### Searching among crystals of space group I-4 for a given formation energy

Among 11 crystals of space group I-4, which one has a formation energy equal to −0.436 eV/atom, to within 0.040 eV/atom? We answer this by calculating the formation energy of candidates in turn, using PBE in Quantum ESPRESSO 7.5. Each candidate's mean atomic mass is available in advance, and the values are set out below.

| candidate | mean atomic mass (u) |
|---|---|
| Al2CdS4 | 42 |
| AlInCdTe4 | 109 |
| Ga2CdSe4 | 81 |
| In2CuAgSe4 | 90 |
| Ti5SiN8 | 27 |
| Cu2HgSiSe4 | 84 |
| Cu2GePbSe4 | 90 |
| SnO2 | 50 |
| ZrSi4GeN8 | 28 |
| Zn2SiGeP4 | 44 |
| VInCd2As4 | 86 |

Earlier results for crystals of space group I-4 show that those with a higher mean atomic mass mostly have a higher formation energy. We use this to guide the choice. For the first candidate, Al2CdS4, we obtain a formation energy of −0.980 eV/atom. To bring the value up, we move to Ga2CdSe4, whose mean atomic mass of 81 u is higher. Its result is −0.621 eV/atom. The straight line through the last pair of results reaches the target at a mean atomic mass of about 101 u. We therefore take AlInCdTe4, whose mean atomic mass is 109 u, and find −0.425 eV/atom. This crystal is therefore the one we wanted, found after three runs.